We searched 12 crystals that contain magnesium for a minimum direct gap of 2.060 eV within 0.100 eV, running TPSS in VASP on one candidate at a time.

The mean nearest-neighbour distance of each candidate was known from earlier calculations:

```
candidate    structure  mean nearest-neighbour distance (Å)
MgO             P6_3mc                                1.984
Na2Mg2SbP         P4mm                                2.835
MgSiSb2         Pna2_1                                2.648
Mg2TeS          P4/mmm                                2.804
Mg3SeS2         I4/mmm                                2.597
MgO           wurtzite                                1.982
Mg2SnO4         spinel                                2.022
MgZn2Se3          P3m1                                2.486
MgSnAsP     I2_12_12_1                                2.573
MgSO4              I-4                                1.558
Mg3HgSe2S2        P3m1                                2.519
Mg2AlAgSe4       I-42m                                2.487
```

In earlier results for crystals that contain magnesium, the minimum direct gap was mostly smaller when the mean nearest-neighbour distance was larger. The candidates were chosen with this in mind.

We started with Mg2TeS, which gave 1.481 eV. To bring the value up, we picked MgSiSb2, with a smaller mean nearest-neighbour distance of 2.648 Å, and obtained 1.089 eV. MgSiSb2 did not follow the rule of thumb, and its result moved away from the target. The mean nearest-neighbour distance was clearly not all that mattered, and we kept going. Since the result was too low, we chose Mg2AlAgSe4, with a smaller mean nearest-neighbour distance of 2.487 Å. It gave 2.014 eV. It met the target of 2.060 eV, so no further crystals were examined.